Take 11 films with (110) faces. We're looking for an ionisation energy of 5.717 eV, to within 0.090 eV. We compute one candidate at a time, with PBE in GPAW 26.7.0.

Earlier calculations gave the mean nearest-neighbour distance for every candidate. The table lists them.

| candidate | crystal structure | film | mean nearest-neighbour distance (Å) |
|---|---|---|---|
| SiSe2(110) | I-42d | 12.1 Å | 2.26 |
| Cd2As2O7(110) | C2/m | 16.7 Å | 1.82 |
| YPbPSe(110) | P4/mmm | 5.9 Å | 2.80 |
| CsI(110) | CsCl type | 9.9 Å | 4.00 |
| SnSiO4(110) | I4_1/amd | 7.0 Å | 1.75 |
| InCuSe2(110) | I-42d | 8.3 Å | 2.44 |
| Al2O3(110) | C2/m | 8.6 Å | 1.78 |
| TiSnS4(110) | Imma | 7.6 Å | 2.40 |
| CdSe(110) | zinc blende | 8.7 Å | 2.62 |
| Li2BrCl(110) | P4/mmm | 5.3 Å | 2.51 |
| Cd7Te2S5(110) | – | 15 Å, Te at the surface | 2.56 |

In films with (110) faces, earlier results link the two the other way round. A larger mean nearest-neighbour distance mostly means a lower ionisation energy. We let that steer the choice.

We start with Li2BrCl(110). Its ionisation energy comes out at 6.975 eV.

The value is too high, so we move to a larger mean nearest-neighbour distance. We take YPbPSe(110) (2.80 Å) and get 3.490 eV.

Linear estimate: a mean nearest-neighbour distance of about 2.61 Å. Closest remaining: CdSe(110), at 2.62 Å. Value: 5.721 eV.

So this is the crystal we were looking for.